### A worked search: surface energy across films with (11-20) faces

We have 14 films with (11-20) faces and want one whose surface energy is 0.88 J/m², give or take 0.02 J/m². The surface energy is calculated with VASP 6.6.1 at the r2SCAN level, one crystal at a time.

The table below lists the mean nearest-neighbour distance of each candidate, taken from earlier calculations.

| candidate | crystal structure | film | mean nearest-neighbour distance (Å) |
|---|---|---|---|
| KYS2(11-20) | R-3m | 8.1 Å | 2.7616 |
| ZnIn4P4S(11-20) | R3m | 4.1 Å | 2.4136 |
| Al2GaIn2P5(11-20) | R3m | 6.0 Å | 2.3725 |
| Cd2HgTeS2(11-20) | P3m1 | 8.6 Å | 2.5544 |
| TaMoC2(11-20) | P-6m2 | 7.4 Å | 2.1105 |
| MgTe(11-20) | wurtzite | 9.2 Å | 2.7397 |
| NiS(11-20) | R3m | 9.4 Å | 2.1940 |
| ZnCdO2(11-20) | R3m | 6.9 Å | 1.9628 |
| LaSeF(11-20) | P6_3/mmc | 4.2 Å | 2.5417 |
| MgZnTe2(11-20) | P3m1 | 8.8 Å | 2.6447 |
| AlCdAsSe(11-20) | R3m | 4.1 Å | 2.4278 |
| MgZn2Te3(11-20) | P3m1 | 8.7 Å | 2.6297 |
| Cd2HgS3(11-20) | P3m1 | 8.3 Å | 2.4860 |
| Ga2SbAs(11-20) | P3m1 | 8.3 Å | 2.4817 |

Among films with (11-20) faces, a larger mean nearest-neighbour distance has mostly gone with a lower surface energy in earlier results, and this helps us decide what to try next.

1. We begin with TaMoC2(11-20), which gives a surface energy of 3.09 J/m².
2. That is too high, so we pick a crystal with a larger mean nearest-neighbour distance: KYS2(11-20), whose mean nearest-neighbour distance is 2.7616 Å. It gives 0.74 J/m².
3. Fitting a straight line to the last two results, we expect the target near a mean nearest-neighbour distance of 2.7228 Å. We try MgTe(11-20), the nearest remaining candidate at 2.7397 Å, and get 0.35 J/m².
4. With MgTe(11-20), we have moved away from the target despite the rule of thumb. The mean nearest-neighbour distance alone does not decide the result, and we carry on searching. We are below the target, so we go to Cd2HgTeS2(11-20), whose mean nearest-neighbour distance is smaller at 2.5544 Å. This gives 0.24 J/m².
5. The result for Cd2HgTeS2(11-20) has moved away from the target, against the rule of thumb, so mean nearest-neighbour distance is not all that counts. We carry on with the search. We are below the target, so we go to Al2GaIn2P5(11-20), whose mean nearest-neighbour distance is smaller at 2.3725 Å. This gives 0.88 J/m².

This lies within the tolerance, so we have found our crystal after five runs.